The aim was to identify which of 8 crystals with the wurtzite structure had a minimum direct gap of 1.059 eV within 0.200 eV. Candidates were calculated one after the other with PBE0 in VASP 6.6.1. Structural relaxation had been performed beforehand with r2SCAN. The table below gives the known mean atomic mass of each candidate.

```json
[
  {"candidate": "HgS", "mean atomic mass (u)": 116.33},
  {"candidate": "InN", "mean atomic mass (u)": 64.41},
  {"candidate": "ZnS", "mean atomic mass (u)": 48.72},
  {"candidate": "AlN", "mean atomic mass (u)": 20.49},
  {"candidate": "SiC", "mean atomic mass (u)": 20.05},
  {"candidate": "CdTe", "mean atomic mass (u)": 120.00},
  {"candidate": "CdS", "mean atomic mass (u)": 72.23},
  {"candidate": "MgSe", "mean atomic mass (u)": 51.64}
]
```

Candidates were chosen according to earlier findings for crystals with the wurtzite structure, in which a higher mean atomic mass mostly accompanied a smaller minimum direct gap.

First, 4.283 eV was obtained for MgSe.

Since the value exceeded the target, the next candidate was chosen with a higher mean atomic mass. The calculation for HgS (116.33 u) yielded 1.079 eV.

The result met the target of 1.059 eV within the tolerance, and this crystal was taken as the one sought.